# Selecting a crystal from crystals that contain indium by its transverse speed of sound

The target is a transverse speed of sound of 2.0 km/s, within 0.1 km/s, and the candidates are 14 crystals that contain indium. Calculations with PBEsol in VASP 6.6.1 are run for one candidate after another.

For all candidates, the mean atomic mass is available before the search begins. The values are as follows.

| candidate | structure | mean atomic mass (u) |
|---|---|---|
| InPtSn | half-Heusler | 142.9 |
| In3BSb4 | P-43m | 105.3 |
| InAuSb | P4/nmm | 144.5 |
| AlInSe2 | Pmn2_1 | 74.9 |
| Sc4InN5 | Immm | 36.5 |
| Ga5InN6 | P4/mmm | 45.6 |
| AlIn3As4 | Pmm2 | 83.9 |
| YInN2 | R3m | 57.9 |
| Ga3InSbAs2P | Pmm2 | 78.3 |
| AlIn2Si3C3N3 | P31m | 34.9 |
| InAsS4 | I-4 | 53.0 |
| Lu2InN3 | P-3m1 | 84.5 |
| Ga5InP6 | Pmm2 | 54.1 |
| InBAsN | P3m1 | 53.6 |

In earlier results for crystals that contain indium, the transverse speed of sound mostly falls as the mean atomic mass rises, so that a higher mean atomic mass goes with a lower transverse speed of sound. The candidates are chosen accordingly.

1. Starting with Sc4InN5, the calculated transverse speed of sound is 5.2 km/s.
2. To bring the value down, the next candidate should have a higher mean atomic mass. The choice is InAuSb, at 144.5 u, which gives 1.1 km/s.
3. Because the value is too low, the search turns to In3BSb4, which has a lower mean atomic mass (105.3 u). The calculation gives 2.0 km/s.

The search is complete after three runs, because this crystal matches the target within the tolerance.